**Search among crystals of space group P-6m2 for a crystal with a specified maximum zone-centre phonon frequency without LO shift**

We searched 12 crystals of space group P-6m2 for a crystal whose maximum zone-centre phonon frequency without LO shift equals 417 cm⁻¹ to within 20 cm⁻¹, calculating one candidate at a time with PBEsol in GPAW 26.7.0. The table below lists the mean atomic mass, known in advance for each candidate.

```
candidate  mean atomic mass (u)
AlGaIn2S6                  51.9
Ni2SeS                     57.1
BaHgBi                    182.3
Tl3Br2Cl                  134.7
In3Br2Cl                   90.0
Mg3BiAs2P                  66.1
BaAlGe                     79.0
LuScAl2O6                  37.0
Tl3IBr2                   150.0
Al2CuSiN4                  25.2
Al2NiCu                    44.1
TiNb4AlC2                  58.8
```

The choice was guided by earlier results for crystals of space group P-6m2, in which a higher mean atomic mass mostly went with a lower maximum zone-centre phonon frequency without LO shift.

1. A first calculation for AlGaIn2S6 yielded a maximum zone-centre phonon frequency without LO shift of 448 cm⁻¹.
2. The next candidate, TiNb4AlC2, was chosen for its higher mean atomic mass of 58.8 u, because the previous value was too high. It gave 647 cm⁻¹.
3. With TiNb4AlC2, the value departed from the target, contrary to the guide. Since the mean atomic mass was evidently not the only influence, more candidates were tried. The next candidate, In3Br2Cl, was chosen for its higher mean atomic mass of 90.0 u, because the previous value was too high. It gave 147 cm⁻¹.
4. A linear estimate from the two most recent results put the target near a mean atomic mass of 73.2 u. The closest remaining candidate was BaAlGe, with 79.0 u, which yielded 342 cm⁻¹.
5. From the last two results, a straight line indicated a mean atomic mass of about 74.8 u. Of the crystals not yet calculated, Mg3BiAs2P (66.1 u) was closest and gave 409 cm⁻¹.

This crystal met the requirement, and the search ended after five runs.